# Controlling the in-plane stress of MgZnO2 (Pmma) through the biaxial strain in the (100) plane

The aim was to find the biaxial strain in the (100) plane at which the in-plane stress of MgZnO2 (Pmma) reached 2.276 GPa within 0.500 GPa. This was determined from PBE+D3(BJ) calculations in CP2K. The grid of settings comprised -2, -1, +1 and +2 % only.

The initial setting was -1 %, giving -2.545 GPa.
Because more stretching needs more tensile stress, and the result up to that point was too low, +2 % was chosen next. It gave 4.102 GPa.
According to a linear estimate based on the last two runs, the target lay at about +1.2 %. The next run was therefore made at +1 %, giving 2.192 GPa.
The result met the target of 2.276 GPa within the tolerance, so no further runs were made.